For Cu3Ag3Sn2 (Pmm2), the volume per atom depends on the biaxial strain in the (001) plane. The aim is to find the setting that gives 16.074 Å³ within a tolerance of 0.004 Å³, and PBEsol calculations in VASP are used for this. It is assumed that runs are possible at -1.5, -1, -0.5 and 0 % and at no other settings.

The first run, at 0 %, gives 16.126 Å³. It is known that stretching a crystal usually gives it more volume. With the current value too high, the setting is therefore moved to −1 %, and 16.052 Å³ is obtained. If the last two points are joined by a straight line, the target is met at roughly −0.70 %. At −0.5 %, the nearest setting that can be used, the result is 16.077 Å³. The required value, 16.074 Å³, is reproduced within the tolerance, and the search is concluded.